Which of these 8 crystals of space group Pmmm has a maximum zone-centre phonon frequency without LO shift of 209.5 cm⁻¹, within 8.0 cm⁻¹? We calculate the maximum zone-centre phonon frequency without LO shift one candidate at a time, using PET-OMAD-S in UPET. The mean atomic mass of each candidate is already known:

\begin{tabular}{lr}
\hline
candidate & mean atomic mass (u) \\
\hline
Ti3TaSi4 & 54.6 \\
Ti3NbSi4 & 43.6 \\
Al3Ni & 34.9 \\
LiYAuP2 & 71.0 \\
Ti3VSi4 & 38.4 \\
Cd8Te7S & 114.0 \\
Ta2ZnSn & 136.5 \\
ZnGaCu & 66.2 \\
\hline
\end{tabular}

The choice follows a trend seen in earlier results. For crystals of space group Pmmm, those with a higher mean atomic mass mostly have a lower maximum zone-centre phonon frequency without LO shift.

We start with LiYAuP2. Result: 458.3 cm⁻¹. The result is above target. We move to a higher mean atomic mass and pick Ta2ZnSn (136.5 u). Result: 205.6 cm⁻¹. This is the crystal that was looked for. The search ends after two runs.